The question addressed here is which of 11 crystals that contain iron reaches a maximum zone-centre phonon frequency without LO shift of 237 cm⁻¹, allowing a deviation of 20 cm⁻¹. Candidates were calculated singly with PET-OMat-S in UPET 0.3.1. The known mean atomic masses of the candidates are as follows.

| candidate | structure | mean atomic mass (u) |
|---|---|---|
| Sc2AlFeO6 | Fm-3m | 27 |
| FeNiPd2 | P2/m | 82 |
| Fe3CoPt2 | P3m1 | 103 |
| NbFeO4 | Cmmm | 35 |
| Fe3Ni4Hg | Pmmm | 75 |
| TaFePb2O6 | P4/mmm | 75 |
| FeMoGe | P-62m | 75 |
| FeNi3PdPt3 | P-4m2 | 115 |
| TiFe2BiO6 | R3 | 46 |
| CaFe4HgO8 | R3m | 42 |
| Mn2Fe3 | Fmmm | 55 |

Among crystals that contain iron, a higher mean atomic mass has in earlier results mostly gone together with a lower maximum zone-centre phonon frequency without LO shift, and the search makes use of this.

1. The search begins with CaFe4HgO8, which gives 641 cm⁻¹.
2. The next candidate is FeNiPd2, selected for its higher mean atomic mass of 82 u, since the previous value was too high. Its result is 280 cm⁻¹.
3. The value lies above the target. Fe3CoPt2, whose mean atomic mass is higher at 103 u, is therefore calculated next and gives 251 cm⁻¹.

This crystal meets the target within the tolerance and is the one sought.